## Setting the density of BiSe (rock salt) through adjustment of the share of Bi replaced by Y

This section determines, by PBEsol calculations in GPAW, the share of Bi replaced by Y that brings the density of BiSe (rock salt) to 7.3 g/cm³ with a tolerance of 0.1 g/cm³. Only the settings 0, 25, 50, 75 and 100 % are available for these runs.

Run one is made at 0 % and gives 8.6 g/cm³. Next is 25 %, which gives 7.9 g/cm³. It was chosen because the first run, at an extreme of the range, gave a value above the target, so only one side of the range was left to search. The last two points, joined by a straight line, meet the target at around 46 %. Taking the nearest available setting, 50 %, the result is 7.3 g/cm³. This is within tolerance of the target, so the search ends here.